Finding a crystal with a given elastic constant C44 among crystals of two elements

The question is which of 8 crystals of two elements has an elastic constant C44 of 100.28 GPa within 3.00 GPa. To answer it, we calculate the elastic constant C44 with PET-OMat-S in UPET, taking the candidates one by one. The following table summarises the mean nearest-neighbour distance for all candidates, as obtained in earlier calculations.

| candidate | mean nearest-neighbour distance (Å) |
|---|---|
| Hg2Pd (P4/mmm) | 2.84 |
| ZnAu3 (Cu3Au type) | 2.90 |
| VMn (CsCl type) | 2.49 |
| BaAl2 (cubic Laves) | 3.19 |
| Ag5Au4 (I4/mmm) | 2.92 |
| NiO (R-3m) | 2.11 |
| Co3Cu (P4/mmm) | 2.47 |
| TaMo2 (CdI2 type) | 2.76 |

Among crystals of two elements, a larger mean nearest-neighbour distance has mostly gone together with a lower elastic constant C44 in earlier results. We use this trend to decide which candidate to try next.

Beginning with BaAl2, we find an elastic constant C44 of 38.78 GPa.

As the last result is too low, we pick Hg2Pd, whose mean nearest-neighbour distance of 2.84 Å is smaller, and find 21.36 GPa.

Against the rule of thumb, the result for Hg2Pd moved away from the target, so the mean nearest-neighbour distance alone does not settle the matter. We proceed with the next step. Since the value is too low, the search turns to a smaller mean nearest-neighbour distance, choosing NiO (2.11 Å). It gives 100.49 GPa.

This crystal thus meets the target of 100.28 GPa within the tolerance, and the search is complete after three runs.